The question is which of these 10 crystals that contain hafnium has a band gap of 3.704 eV, within 0.060 eV. The band gap is calculated with PBE+U in GPAW, one candidate at a time. These runs start from structures that had already been relaxed with PBEsol. The mean atomic mass is already known for every candidate and is listed below.

```
candidate  structure  mean atomic mass (u)
HfNb3O8         Pmmm                  48.8
HfV3O8          Pmmm                  38.3
HfV2MoO8        C222                  42.0
KLaHfBiO6      F-43m                  66.1
Hf2NbVO8        Pmm2                  52.4
HfVO4         I4_1md                  48.9
Hf2NbVO8        C222                  52.4
ZrHf2NbO8       Pmm2                  55.8
HfWO4           Cmmm                  71.1
ZrHfSi2O8       C222                  37.8
```

Among crystals that contain hafnium, a higher mean atomic mass has mostly gone with a smaller band gap in earlier results, so the next candidate is chosen accordingly.

For KLaHfBiO6, the first candidate, the result is 0.000 eV. To bring the value up, the next candidate has a lower mean atomic mass: HfV3O8 (38.3 u). The result is 0.605 eV. That is too low, so the next pick has a lower mean atomic mass: ZrHfSi2O8, with 37.8 u. It gives 3.701 eV. That result is within the tolerance of the target, so this is the crystal the search was after.